### Screening films that contain chlorine for a target electron affinity

We have 12 films that contain chlorine. We want one with an electron affinity of 1.89 eV, give or take 0.20 eV. Each candidate is calculated in turn, using PBE0@PBE in GPAW. Before these calculations, each structure was relaxed with PBEsol. From earlier calculations, we have the following values of band gap.

| candidate | crystal structure | film | band gap (eV) |
|---|---|---|---|
| BaSrH2Cl2(100) | – | 9 Å, Sr at the surface | 5.89 |
| BaHCl(100) | – | 9 Å, Ba at the surface | 5.36 |
| KCl(001) | rock salt | 12.5 Å | 7.03 |
| AgCl(001) | rock salt | 21.8 Å | 3.17 |
| AgBiSCl2(100) | Cmcm | 6.0 Å | 3.69 |
| Hg2P3Cl(001) | C2/c | 11.2 Å | 1.12 |
| Ca2BrCl3(11-20) | P-6m2 | 4.7 Å | 6.72 |
| KAgCl2(001) | – | 11 Å, K at the surface | 3.76 |
| Li4PCl(11-20) | R-3m | 8.4 Å | 2.84 |
| NaAgCl2(001) | – | 11 Å, Na at the surface | 4.02 |
| K2PtCl6(110) | Fm-3m | 10.3 Å | 3.98 |
| RbBa2PCl2(11-20) | P-6m2 | 8.9 Å | 2.20 |

For films that contain chlorine, past results show a trend. When the band gap is larger, the electron affinity is mostly smaller. We let this guide the search.

We begin with KCl(001). Its calculated electron affinity is 0.63 eV.

Since the value is too low, a crystal with a smaller band gap is chosen next. This is BaHCl(100), with 5.36 eV, and it gives 0.61 eV.

The result for BaHCl(100) moved away from the target. This goes against the rule of thumb. So the band gap is not all that counts. We carry on. With the result below the target, the search moved to KAgCl2(001), whose band gap is smaller at 3.76 eV, and obtained 0.78 eV.

To bring the value up, the next candidate has a smaller band gap: Li4PCl(11-20) (2.84 eV). The result is 2.01 eV.

We have found the crystal we were looking for. The search is over.